**Pressure as a means to set the change in volume per atom of ZnPt2Sn (F-43m)**

The question is at which pressure the change in volume per atom of ZnPt2Sn (F-43m) reaches −6.91 %, within 0.30 %. Calculations with rev-vdW-DF2 in CP2K answer it. Runs are available only at 4, 8, 12 and 16 GPa.

The search starts at 4 GPa. This gives −2.67 %. Too high a result at the end of the range leaves only one direction open. The first run gave such a result. The next run therefore uses 8 GPa. It yields −4.98 %. A straight line through the last two runs reaches the target at about 11.3 GPa. The nearest setting available is 12 GPa. It gives −7.00 %. The result is close enough to the target. The search took three runs.